One candidate at a time, calculations with PBE in Quantum ESPRESSO determine the transverse speed of sound until one of 12 crystals that contain cadmium gives 2.514 km/s within 0.100 km/s. The following table gives the volume per atom of each candidate from earlier calculations.

```
candidate           volume per atom (Å³)
Cd3HgSeS3 (P3m1)                  27.252
Mg3CdO4 (Pm-3m)                   10.979
ZrCdO3 (R32)                      13.723
Cd4SiSnO8 (F-43m)                 13.286
Ti3CdC (Pm-3m)                    15.235
LiCdPO4 (I-4)                     13.706
ZnCd2TeSe2 (P3m1)                 29.700
MgIn4CdO8 (F-43m)                 13.861
AlInCdO4 (R3m)                    12.645
HgCdSe2 (P-4m2)                   30.307
CdSe (zinc blende)                29.420
Zn2CdHgSe4 (P-42m)                26.701
```

Among crystals that contain cadmium, a larger volume per atom mostly goes with a lower transverse speed of sound, according to earlier results. The search uses this to choose candidates. The search starts with CdSe, whose transverse speed of sound comes out at 1.677 km/s. The result falls short of the target. The search moves to a smaller volume per atom and takes Zn2CdHgSe4 (26.701 Å³), which gives 1.816 km/s. The last two results, joined by a straight line, point to a volume per atom of about 13.047 Å³. Cd4SiSnO8 (13.286 Å³) lies nearest and gives 2.350 km/s. Since the value lies below the target, the search picks AlInCdO4, whose volume per atom of 12.645 Å³ is smaller. It gives 2.582 km/s. This matches the target of 2.514 km/s, and the search ends after four runs.